Among 9 films that contain cadmium, we search for one whose electron affinity equals 4.1 eV to within 0.1 eV. Each candidate is calculated in turn with PBE+D3(BJ) in SIESTA 5.4.2. The crystal structures entering these calculations had been relaxed with PBE in a prior step.

For each candidate, the table below lists the band gap obtained in earlier calculations.

| candidate | crystal structure | film | band gap (eV) |
|---|---|---|---|
| Zn4CdTeS4(11-20) | R3m | 6.0 Å | 2.118 |
| CdSO4(100) | Pmn2_1 | 9.9 Å | 2.683 |
| Cd5Se2S3(11-20) | R3m | 6.4 Å | 1.818 |
| ZnCd2Te3(100) | I-4m2 | 4.6 Å | 2.226 |
| ZnCdTe2(11-20) | P3m1 | 4.5 Å | 2.729 |
| BeCdTeSe(11-20) | P3m1 | 12.5 Å | 1.724 |
| Zn3CdS4(11-20) | P3m1 | 5.9 Å | 2.661 |
| Mg2ZnCdO4(11-20) | R3m | 7.8 Å | 1.339 |
| ZnCd2Se3(100) | I-4m2 | 8.5 Å | 1.608 |

Among films that contain cadmium, a larger band gap has mostly gone together with a smaller electron affinity in earlier results, and the search makes use of this. The search starts with Zn4CdTeS4(11-20), whose electron affinity is found to be 3.5 eV. As the value is too low, the next candidate should have a smaller band gap. For BeCdTeSe(11-20), with 1.724 eV, the calculation gives 3.8 eV. This is too low, so a crystal with a smaller band gap is chosen next: Mg2ZnCdO4(11-20), with a band gap of 1.339 eV. It gives 4.3 eV. From a linear estimate based on the last two results, the target should lie at a band gap near 1.493 eV. The nearest remaining candidate, ZnCd2Se3(100) at 1.608 eV, gives 4.1 eV. This crystal is therefore the one being looked for, and the search stops.